The effective electron mass of crystals that contain oxygen and the search for a given value

Among 8 crystals that contain oxygen, I looked for one with an effective electron mass of 0.87 mₑ, within 0.02 mₑ, calculating the effective electron mass with PBE+U in SIESTA for one candidate at a time. The structures were not relaxed in these calculations but had been relaxed with PBE before. Earlier calculations provide the minimum direct gap for all of the candidates, which I list here.

```
candidate          minimum direct gap (eV)
GeSnO3 (Amm2)                         1.93
ZrTi2Pb3O9 (Cmm2)                     2.93
TiO2 (P4_2/nmc)                       2.85
HfTi2Pb3O9 (P4mm)                     2.85
HfO2 (P4_2/nmc)                       4.72
Zn2GeSnO6 (R3)                        1.79
HfTiPb2O6 (P4mm)                      2.82
Mg2HfTiO6 (P4mm)                      3.34
```

Earlier results for crystals that contain oxygen show that those with a larger minimum direct gap mostly have a larger effective electron mass. I used this to guide the choice of candidates.

The first calculation, for HfTiPb2O6, gave 0.32 mₑ. That is too low, so I took a crystal with a larger minimum direct gap next: HfO2, with a minimum direct gap of 4.72 eV. It gave 0.86 mₑ. This crystal is therefore the one sought, found after two runs.